Using Quantum ESPRESSO with PBE, we search for the strain along [001] under uniaxial stress that brings the mean nearest-neighbour distance of V6SiAs (Pm-3) to 2.3803 Å within 0.0004 Å. Runs can be carried out only at -1.5, -1, -0.5 and 0 %, with no intermediate settings.

The search begins at 0 %, with a result of 2.3883 Å.

The value obtained so far is too high. It is known that stretching a crystal usually moves its atoms apart, so the search moves to -1 % and obtains 2.3828 Å.

A linear estimate from the last two points places the target near -1.45 %. We run the closest setting, -1.5 %, and obtain 2.3802 Å.

No further adjustment is required, as this result meets the tolerance.